The task: find the strain along [110] under uniaxial stress at which Si5Ge3 (P-43m) has a volume per atom of 20.935 Å³, within 0.010 Å³. We use r2SCAN in GPAW for each run. Only a fixed set of settings can be run: -2.25, -1.5, -0.75 and 0 %.

We start at 0 %. The result is 21.138 Å³. The last value was too high. Since stretching a crystal usually gives it more volume, the right move is toward -1.5 %. The result there is 20.942 Å³. That falls within the tolerance. We are done after two runs.